For Si5SnN8 (Pm), the share of N replaced by O giving a gap between filled and empty levels of 0.784 eV (within 0.010 eV) is determined by mBJ calculations in VASP 6.6.1. All structures had been relaxed with r2SCAN before these calculations. Runs can be made at 0, 4.17, 6.25 and 12.5 % and at no other settings.

At 0 %, the first run yields 4.172 eV. With the value of the first run too high at the extreme setting, the search can proceed in one direction only. It continues with 6.25 %, giving 0.779 eV. The result meets the target of 0.784 eV within tolerance, so the search stops here, after two runs.